We searched among 14 crystals that contain oxygen for one with a band gap of 3.3 eV, within 0.1 eV, calculating the band gap of one candidate at a time with PBEsol in VASP 6.6.1. The table below lists the formation energy of each candidate, taken from earlier calculations.

```
candidate,structure,formation energy (eV/atom)
BaSr2Sn3O9,P4/mmm,-2.318
YAlGaBiO6,R3,-2.497
HfNbPb2O6,Fm-3m,-2.345
Fe4Co4CO,Pmmm,-0.042
MoSeO4,Cmmm,-1.164
RbKHgO2,Cmcm,-1.092
AgAsO3,R-3c,-0.631
TaAlO4,P2_1,-2.949
Sr3ZnO4,Cmmm,-2.330
Sc2Si2O7,C2/m,-3.274
Ba2Cu2O3,C2/m,-1.731
ZnSiO3,Ibam,-2.305
Nb3WO8,Cmmm,-2.469
Sc5InO9,Cm,-3.254
```

Among crystals that contain oxygen, earlier results showed that the band gap was mostly smaller where the formation energy was higher. The search followed this trend.

A first run was made for BaSr2Sn3O9, giving 1.1 eV. The value lay below the target, so the search moved to a lower formation energy. For Sc2Si2O7, with -3.274 eV/atom, the calculation gave 4.4 eV. From the last two results, a linear estimate gave a formation energy of about -2.955 eV/atom. Of those not yet calculated, TaAlO4 was nearest at -2.949 eV/atom. It gave 2.9 eV. A straight line through the last two results put the target at a formation energy of about -3.036 eV/atom. Of the remaining candidates, Sc5InO9 came nearest, at -3.254 eV/atom, and gave 3.3 eV. This crystal met the target within the tolerance, and the search ended after four runs.